The question here is which biaxial strain in the (001) plane brings the volume per atom of Zr5HfN6 (P2/m) to 12.286 Å³, within 0.030 Å³. We answer it with PET-OMat-S calculations in UPET. The choice is limited to the settings that can actually be calculated, namely -1.2, 0, +1.2 and +2.4 %.

We start at 0 % and get 12.057 Å³.

With the current value too low, we can use a simple physical fact. Stretching a crystal usually gives it more volume. Following this, the search moves to +1.2 % and obtains 12.217 Å³.

The value is heading toward the target but falls short, so we push on to +2.4 %, which gives 12.384 Å³.

The target of 12.286 Å³ turns out to lie in a gap between two neighbouring settings, +1.2 % and +2.4 %. Neither result is within the tolerance, so no setting qualifies. The closer one is +1.2 %, with 12.217 Å³, and a straight-line estimate between them places the target at about +1.7 %.